The question is this. At what biaxial strain in the (001) plane does the mean nearest-neighbour distance of TaPb2BiO6 (Amm2) reach 2.0731 Å, within 0.0004 Å? We answer it with PBEsol calculations in VASP 6.6.1. The available settings are -1, -0.5, 0, +0.5 and +1 %. No others can be run.

A first calculation at 0 % gives 2.0684 Å.

So far the value is too low. Since stretching a crystal usually moves its atoms apart, the search moves to +0.5 %. The result is 2.0706 Å.

On a straight line through the last two results, the target lies at about +1.07 %. At +1 %, the nearest available setting, we get 2.0729 Å.

This is within the tolerance, so the search ends.